The goal was to find, among 8 crystals of space group P6_3/mmc, a crystal with an elastic constant C44 of 124.8 GPa, give or take 5.0 GPa. Candidates were calculated one by one with PET-OMAD-S in UPET 0.3.1.

The mean nearest-neighbour distance of the candidates had been calculated before, and the values appear in the table below.

| candidate | mean nearest-neighbour distance (Å) |
|---|---|
| HfBeSi | 2.341 |
| CaGa2P2 | 2.509 |
| Zr3As | 2.976 |
| Li3Bi | 2.742 |
| TiBeSi | 2.310 |
| ZrBeSi | 2.361 |
| SrGa2P2 | 2.551 |
| KNa2 | 3.863 |

The choice of candidates drew on a pattern seen earlier in crystals of space group P6_3/mmc: where the mean nearest-neighbour distance was larger, the elastic constant C44 was mostly lower. The calculation for Li3Bi, the first candidate, gave 11.7 GPa. The result fell short, so a crystal with a smaller mean nearest-neighbour distance came next. TiBeSi, at 2.310 Å, gave 122.6 GPa. With that result, the search had found its crystal after two runs.